To find which of 8 crystals of space group Pa-3 reaches a band gap of 0.503 eV within 0.050 eV, candidates are calculated in turn with GLLB-SC in GPAW 26.7.0. All crystals were first relaxed with PBE, and the calculations were then performed on the relaxed structures.

Each candidate's mean atomic mass, which is already available, is given in the table below.

| candidate | mean atomic mass (u) |
|---|---|
| ZnSe2 | 74 |
| HfS2 | 81 |
| RuSe2 | 86 |
| RuTe2 | 119 |
| MgF2 | 21 |
| RuS2 | 55 |
| ZnS2 | 43 |
| SnO2 | 50 |

The search is guided by a trend seen in earlier results for crystals of space group Pa-3, where a higher mean atomic mass mostly comes with a smaller band gap. The first calculation, for RuSe2, yields a band gap of 1.092 eV. The result lies above the target, so the next choice is RuTe2, with a higher mean atomic mass of 119 u. This gives 0.525 eV. The result falls within the tolerance, so this crystal is the one sought, found after two runs.